This entry records the search for the share of Ru replaced by Mo at which the formation energy of RuGe (P2_13) reaches -0.33 eV/atom, within 0.01 eV/atom. Each run is a PBEsol calculation performed in GPAW 26.7.0. Calculations are available only at the following settings: 0, 25, 50, 75 and 100 %.

The first run, at 25 %, gives -0.27 eV/atom. The value is too high, and one run alone does not indicate how the setting should change. A second calculation at 75 % yields -0.21 eV/atom. As the last step increased the distance from the target, the direction is reversed and a run at 0 % follows. It yields -0.33 eV/atom. This lies within the tolerance around the target of -0.33 eV/atom, and the search ends after three runs.